At which share of Bi replaced by As does the volume per atom of AlGaBi2 (P-4m2) reach 32.147 Å³, give or take 0.500 Å³? Calculations with PBEsol in VASP 6.6.1 can answer that. Runs are possible at 0, 25, 50, 75 and 100 %, and at no other settings.

We start at 25 % and get 29.324 Å³. That lies below the target. To see which way to go, a second run is made at 75 %, and it gives 24.787 Å³. That was the wrong direction, so the next run goes the other way, to 0 %, and gives 31.881 Å³. That is within the tolerance, so the search ends here after three runs.

Here is the full list of runs, set out in the order in which they were made.

```
share replaced (%),volume per atom (Å³)
25,29.324
75,24.787
0,31.881
```